### Finding the number of layers that gives SnSeS (P3m1) a prescribed minimum direct gap

The question to be answered is at which number of layers the minimum direct gap of SnSeS (P3m1) reaches 0.8 eV, within 0.1 eV. It is answered by calculations with vdW-DF2 in SIESTA. The geometries were taken from an earlier relaxation carried out with PBE+D3(BJ). It is assumed that runs are possible at 1, 2, 3 and 5 layers and at no other settings.

The search is begun at 1 layer, where 1.4 eV is found. The first run is made at an extreme setting and yields a value that is too high. The remaining settings all lie on one side of it, so 3 layers is chosen next. The result is 1.1 eV.

A further step in the same direction is needed. At 5 layers, the calculation gives 0.8 eV. The target of 0.8 eV is thus met within the tolerance, and the search is complete after three runs.